At which biaxial strain in the (100) plane does the minimum optical phonon frequency of WMo (Cmmm) reach 147.9 cm⁻¹, within 0.4 cm⁻¹? We answer this with a series of EAM calculations in LAMMPS 22 Jul 2025. Because the runs could be performed only at 0, +0.8, +1.6 and +2.4 %, the search for the wanted value is restricted to these settings.

The search opens with a run at 0 %, which gives 150.4 cm⁻¹. With the first run at a limit of the range and its value too high, the search could move in one direction only. It turned next to +0.8 %, and the result was 147.8 cm⁻¹. The value is therefore acceptable, and the search concludes after two runs in total.